### Selecting from crystals of space group R3m by formation energy

Among 13 crystals of space group R3m, one with a formation energy of −1.089 eV/atom, within 0.040 eV/atom, is sought. The formation energy is obtained with PET-OMAD-S+D3(BJ) in UPET 0.3.1, one candidate per run.

Earlier calculations give the volume per atom for every candidate, as shown in the following table.

```
candidate      volume per atom (Å³)
Hg5Te2Se2S                     29.3
Zn5Te2Se2S                     23.1
WPBr                           18.1
ZrSi3C4                        11.5
AlIn4Sb3As2                    29.8
Mg2Cd2TeS3                     24.9
Mo2TeSe2S                      18.9
Al5AsP4                        20.4
Sc2AlIn2N5                     10.9
Sc2AlGa2N5                      9.7
Bi2Sb2Te2Se3S                  26.8
Zn5TeS4                        20.2
Zn2PBr                         22.0
```

Among crystals of space group R3m, a larger volume per atom has mostly gone with a higher formation energy in earlier results. The choice of candidates follows this trend. Starting with WPBr, the result is −0.203 eV/atom. The value exceeds the target, so the search moves to a smaller volume per atom. Sc2AlGa2N5, at 9.7 Å³, gives −1.269 eV/atom. Fitting a straight line to the last two points gives a target volume per atom near 11.1 Å³. Sc2AlIn2N5, with 10.9 Å³, is the nearest candidate left and gives −1.088 eV/atom. The value falls inside the tolerance. This is the crystal the search was for.